For Si3N4 (I-43d), the aim is a band gap of 4.59 eV, within 0.01 eV. The biaxial strain in the (001) plane is varied, and each setting is calculated with r2SCAN in Quantum ESPRESSO. All calculations start from structures that had been relaxed with PBE. Runs can be carried out at 0, +1, +2 and +3 %, and at no other setting.

The first setting tried is 0 %. It gives 4.64 eV. The opening run, at an outermost setting, returned a value above the target. All remaining candidates lie on one side of it. The search continues with +2 %, which gives 4.52 eV. A linear estimate from the last two results points to about +0.8 %. The closest setting that can be used is +1 %. It yields 4.59 eV. This lies within the tolerance of the target, and the search ends.